Screening crystals of space group Pm for a target bulk modulus

Among 14 crystals of space group Pm, one with a bulk modulus of 260 GPa, within 7 GPa, is sought. The bulk modulus is obtained with PET-OMat-S in UPET, one candidate per run. Earlier calculations provide the mean nearest-neighbour distance of all candidates. They are collected in the table below.

```
candidate     mean nearest-neighbour distance (Å)
GaIn3Sb4                                   2.7896
AlGa2InSb4                                 2.7138
Ti3CrCN3                                   2.0747
Zr2HfNbW4Si8                               2.5515
Co2NiPtSi4                                 2.3086
NiCu2Ag3Sn2                                2.7258
NiPd2IrSi4                                 2.3861
VPt7Si5Ge3                                 2.4703
Hf2TiNiSi4                                 2.4528
Al3In5Sb6P2                                2.6332
Al6As5P                                    2.4491
TaNi6Ir2Si3                                2.3847
Co2NiPdGe4                                 2.3796
Al4Pt3Ir                                   2.5414
```

The candidates are crystals of space group Pm. For such crystals of space group Pm, earlier results link a larger mean nearest-neighbour distance with a lower bulk modulus in most cases. The choice relies on this link.

The first calculation, for VPt7Si5Ge3, yields a bulk modulus of 155 GPa.

The result is too low, so the next candidate has a smaller mean nearest-neighbour distance: Ti3CrCN3, at 2.0747 Å. It gives 260 GPa.

This is within the tolerance. The search ends after two runs with this crystal.